Here's the question: at which biaxial strain in the (0001) plane does the Fermi velocity of FeCl2 (P-3m1) reach 1.555 ×10⁵ m/s, to within 0.010 ×10⁵ m/s? We answer it with LDA calculations in FLEUR MaX-R8.1. These calculations start from structures relaxed earlier with another method, namely rev-vdW-DF2. Our options for the calculation are -3, -2, -1 and 0 %. Any answer has to be one of these.

The first run, at 0 %, gives 1.355 ×10⁵ m/s.

Look at where we started: an end of the range, and the value was already too low. Only one direction is left, so we go to -2 %, which gives 1.553 ×10⁵ m/s. Here the result is inside the tolerance, and the search is done after two runs.